Which strain along [100] under uniaxial stress gives TlCdAg2 (Pmm2) the volume per atom we want?

For TlCdAg2 (Pmm2), which strain along [100] under uniaxial stress gives a volume per atom of 20.448 Å³, within 0.010 Å³? I find out by running PET-MAD-S 1.6 calculations in UPET. For this exercise, runs are possible at -3, -2, -1 and 0 % only.

I begin with 0 %, which yields 20.577 Å³. The current result is too high. I use the fact that stretching a crystal usually gives it more volume to choose the side, and run −2 %. The result is 20.479 Å³. The linear estimate from the last two runs is about −2.6 %. I use −3 %, the nearest available setting, which gives 20.426 Å³. The search ends without a match. The target of 20.448 Å³ lies between the results for −3 % and −2 %, which are neighbours, yet both miss the tolerance. I report −3 % as the closest, with 20.426 Å³. Interpolating linearly between the two gives about −2.6 %.